We looked for the biaxial strain in the (001) plane at which In3Cu2Ag5 (Pm) has a volume per atom of 19.73 Å³, to within 0.05 Å³, using PBE in the unnamed code. Only the settings -3, -1.5, 0, +1.5 and +3 % were available for the runs.

At +1.5 %, the first calculation gave 19.47 Å³. Because stretching a crystal usually gives it more volume and the last result was too low, the next setting followed directly: +3 %. Its run gave 19.74 Å³. This was close enough to 19.73 Å³, which ended the search after two runs. An interpolation between the runs gave about +2.94 % as the setting for exactly 19.73 Å³.